At which pressure does the mean nearest-neighbour distance of Nb3CrMoN5 (P3m1) reach 2.149 Å, within 0.002 Å? We answer this with calculations using PET-MAD-S 1.6 in UPET 0.3.1. One practical point before we go on: calculations can be done only at 0, 3, 6 and 9 GPa.

We start at 6 GPa and get 2.155 Å.
Our result is too high, so we need to move the setting. We know that pressure usually brings the atoms closer together. That points us to 9 GPa, which gives 2.146 Å.
Between 6 GPa and 9 GPa there are no other settings to try, and the target of 2.149 Å falls between their results. Neither result is within the tolerance, though. The best we have is 9 GPa, at 2.146 Å. A straight-line estimate puts the target at about 8.0 GPa.